At what share of Y replaced by Ga does the lattice parameter a of Y2O3 (R-3c) reach 5.47 Å, to within 0.04 Å? This question is addressed here by calculations with SevenNet-0 in SevenNet 0.13.0. The set of settings at which calculations were possible is limited to 0, 25, 50, 75 and 100 %.

The first calculation, at 0 %, gives 5.83 Å.

A value that is too high at an extreme setting leaves only one direction open. Accordingly, 50 % was examined next, and it gave 5.46 Å. This value meets the target of 5.47 Å within the tolerance, so no further runs are required.